# Which share of Ge replaced by Si gives LiFe6Ge4 (R-3m) the right formation energy

So, for LiFe6Ge4 (R-3m): which share of Ge replaced by Si brings its formation energy to -0.4175 eV/atom, to within 0.0100 eV/atom? We'll work it out with PBEsol, using GPAW. Keep in mind that the choices are 0, 25, 50, 75 and 100 %. We can't do a run at any other setting.

At 0 %, the result is -0.2233 eV/atom. Here the first run already used the outermost setting and landed too high. With only one side left to try, we take 25 %, and the result is -0.2731 eV/atom. The linear estimate from the last two runs puts the target at about 97 %. At 100 %, the nearest option, we get -0.4134 eV/atom. That lands inside the tolerance around the target of -0.4175 eV/atom, so we stop.